**Elastic constant C11 among crystals that contain nitrogen**

We calculate the elastic constant C11 of 12 crystals that contain nitrogen one after the other with LDA in GPAW, until a value lies within 20.00 GPa of 529.65 GPa. For each candidate, the formation energy is known from earlier calculations:

```
candidate    structure  formation energy (eV/atom)
ScInN2            R-3m                       -1.12
AlN        zinc blende                       -1.67
HfN          rock salt                       -2.15
Au3N         ReO3 type                        0.86
GaN          rock salt                       -0.36
B2PN               R3m                       -0.43
HfTiN2          P4/mmm                       -2.11
TiN          rock salt                       -2.15
InN          rock salt                       -0.01
Au4BrN           P-43m                        0.58
ScAlN2          P4/mmm                       -1.78
GaN        zinc blende                       -0.71
```

The search draws on a trend seen earlier for crystals that contain nitrogen: a higher formation energy mostly comes with a lower elastic constant C11.

We start with Au4BrN: 88.60 GPa. Too low. Next is HfTiN2, whose formation energy is lower at -2.11 eV/atom. Result: 555.09 GPa. A linear estimate from the last two results points to a formation energy near -1.96 eV/atom. The closest remaining candidate is ScAlN2, at -1.78 eV/atom, with 516.84 GPa. This value matches the target of 529.65 GPa within the tolerance, so the search ends with this crystal.